We have 9 films that contain calcium and want one with a surface energy of 0.78 J/m², give or take 0.02 J/m². Each candidate gets its own r2SCAN calculation in GPAW.

Each candidate's mean nearest-neighbour distance comes from earlier calculations and appears in the table below.

```
candidate,crystal structure,film,mean nearest-neighbour distance (Å)
CaZnF4(001),I4_1/a,5.5 Å,1.962
CaPd2As2(100),I4/mmm,4.3 Å,2.523
CaCl2(010),Pnnm,19.2 Å,2.718
SrCaPCl(110),P4/mmm,9.1 Å,2.879
CaPd2Ge2(100),I4/mmm,4.3 Å,2.545
SrCaTe2(110),P4/mmm,9.7 Å,3.221
CaC2(001),I4/mmm,15.8 Å,1.690
CaF2(010),Pmc2_1,16.7 Å,2.248
CaSe(001),rock salt,14.7 Å,2.941
```

Earlier data on films that contain calcium suggest that the mean nearest-neighbour distance and the surface energy move apart: a larger mean nearest-neighbour distance mostly comes with a lower surface energy. The choice of candidates follows this.

1. SrCaTe2(110) goes first, with a surface energy of 0.33 J/m².
2. The result falls short. The next candidate, CaF2(010), has a smaller mean nearest-neighbour distance of 2.248 Å and yields 0.77 J/m².

The result meets the target of 0.78 J/m², so this crystal is the answer.